To find a crystal among 13 crystals of space group I4/mmm with a shear modulus of 88 GPa to within 3 GPa, sequential MACE-MPA-0 calculations were carried out in MACE.

Prior calculations supplied the volume per atom for the candidates, which is tabulated as follows.

| candidate | volume per atom (Å³) |
|---|---|
| TiTaMo10 | 15.92 |
| TaCr2W2 | 14.88 |
| Hf2WC3 | 11.71 |
| HfZn3 | 16.47 |
| Co4Pd | 11.91 |
| Sr4Ti2TaNbO12 | 12.97 |
| Co8Pt | 11.55 |
| Sn4PbSe5 | 28.17 |
| Sr2WO4 | 14.85 |
| Fe2Pd | 13.44 |
| Sr2Mg3As2O2 | 18.56 |
| FeNi4Pt3 | 13.09 |
| Nb2VCN2 | 10.63 |

Among crystals of space group I4/mmm, a larger volume per atom had mostly gone with a lower shear modulus in earlier results, and this was used to select the next candidate. First, 96 GPa was obtained for Nb2VCN2. Since the value exceeded the target, the next candidate was chosen with a larger volume per atom. The calculation for Hf2WC3 (11.71 Å³) yielded 209 GPa. Against the expected tendency, Hf2WC3 gave a value further from the target. The volume per atom was therefore not the only factor, and the search went on. As the result was too high, Sn4PbSe5 followed, with a larger volume per atom of 28.17 Å³. It gave 20 GPa. This result was too low, so a crystal with a smaller volume per atom was taken next: HfZn3, with 16.47 Å³, gave 49 GPa. Since the value fell short of the target, the next candidate was chosen with a smaller volume per atom. The calculation for Sr4Ti2TaNbO12 (12.97 Å³) yielded 90 GPa. The result met the target of 88 GPa within the tolerance, and this crystal was taken as the one sought.